The question is which strain along [0001] under uniaxial stress brings the volume per atom of Co3IrSi4 (R3) to 11.677 Å³, within 0.007 Å³. Calculations with PBE in VASP answer it. The available settings are -1, 0, +1 and +2 %. No others can be run.

The search starts at 0 %. The result is 11.631 Å³. So far the result is too low. Since stretching a crystal usually gives it more volume, the next setting is +1 %. It gave 11.677 Å³. This meets the target of 11.677 Å³ within the tolerance. The search stops after two runs.